The shortest interatomic distance of BiP (zinc blende) depends on the pressure. Using r2SCAN in the unnamed code, we search for the setting that brings it to 2.49 Å, within 0.02 Å. The setup permits calculations at -2, -1, 0, 4.5, 9, 15, 22.5 and 30 GPa, and no other values can be chosen.

The run at 0 GPa serves as a starting point and gives 2.80 Å. The value obtained so far is too high. Since pressure usually brings the atoms closer together, the next run uses 15 GPa, which gives 2.61 Å. A straight line through the last two runs reaches the target at about 24.5 GPa. The nearest available setting is 22.5 GPa, which gives 2.55 Å. The last two runs suggest, by a linear estimate, a setting of about 30.0 GPa. The closest one available is 30 GPa, and it yields 2.50 Å. The result falls within the tolerance, and the search stops after four runs.